The density of GdZn (CsCl type) as a function of biaxial strain in the (001) plane: locating a target value

At which biaxial strain in the (001) plane does GdZn (CsCl type) reach a density of 8.174 g/cm³, within 0.010 g/cm³? We determine this by PBEsol calculations with VASP 6.6.1. Keep in mind that calculations are possible at -1.2, 0, +1.2 and +2.4 % and at no other settings.

The first run, at 0 %, gives 8.356 g/cm³. Known from physics: stretching a crystal usually lowers its density. With the current value too high, the search moves to +1.2 % and obtains 8.260 g/cm³. From a linear estimate through the two most recent runs, the target should lie at about +2.3 %. The next run is at +2.4 %, the nearest available setting, and gives 8.168 g/cm³. That is close enough to the target, and no further run is needed.

For reference, all runs are collected in the following table in the order they were carried out.

```json
[
  {"strain (%)": 0, "density (g/cm³)": 8.356},
  {"strain (%)": 1.2, "density (g/cm³)": 8.260},
  {"strain (%)": 2.4, "density (g/cm³)": 8.168}
]
```